The target is a mean nearest-neighbour distance of 2.196 Å for ZrHf2TiN4 (P2/m), with a tolerance of 0.002 Å. Runs with PBEsol in VASP are made at different values of the biaxial strain in the (001) plane until it is met. Runs can be carried out at -2, -1, 0, +1 and +2 %, and at no other setting.

A first run at 0 % gives 2.213 Å. Because stretching a crystal usually moves its atoms apart, the search can respond to a value that is too high in a definite way. It continues with −1 %. That run gives 2.204 Å. A straight line through the last two runs reaches the target at about −1.9 %. The nearest available setting is −2 %, which gives 2.196 Å. This lies within the tolerance of the target, and the search ends.